At what biaxial strain in the (100) plane does the mean nearest-neighbour distance of NiAu (C2/m) reach 2.525 Å, within 0.003 Å? Calculations with PBE in SIESTA are used to answer this. Only the settings -3, -2, -1 and 0 % may be used for the runs.

The search begins at −2 %, which gives 2.532 Å.

Given that stretching a crystal usually moves its atoms apart, a value that is too high points towards −3 %. The run at that setting gives 2.515 Å. Between the adjacent settings −3 % and −2 % the result passes through the target of 2.525 Å, but neither value is within the tolerance. The best available is −2 %, at 2.532 Å. By linear interpolation the target would be reached at about −2.4 %.